Target: band gap equal to 1.58 eV within 0.06 eV, among 11 crystals that contain bismuth. Method SCAN+rVV10, code VASP, one candidate per run.

Mean atomic mass is available for all candidates beforehand:

| candidate | structure | mean atomic mass (u) |
|---|---|---|
| GaBiSeO6 | P312 | 50.41 |
| Bi4Te4SO | P2/m | 139.44 |
| Bi2Te2Se | R-3m | 150.43 |
| SrBi2O6 | P-31m | 66.84 |
| Bi2Te2O | C2/m | 137.83 |
| In2Bi2Te3S3 | Pm | 112.66 |
| TaPb2BiO6 | Pmm2 | 90.03 |
| GaWBiO6 | P312 | 62.06 |
| Bi2Te3 | R3m | 160.15 |
| BaBiO3 | R-3 | 78.86 |
| InBiTeS2 | Pm | 103.10 |

Among crystals that contain bismuth, a higher mean atomic mass has mostly gone with a smaller band gap in earlier results, so the search uses that.

1. The calculated band gap of Bi4Te4SO, the first candidate, is 0.33 eV.
2. Below target, so the next candidate has a lower mean atomic mass: SrBi2O6 at 66.84 u. It gives 1.62 eV.

That is close enough to 1.58 eV to be within the tolerance, so this crystal is the one sought.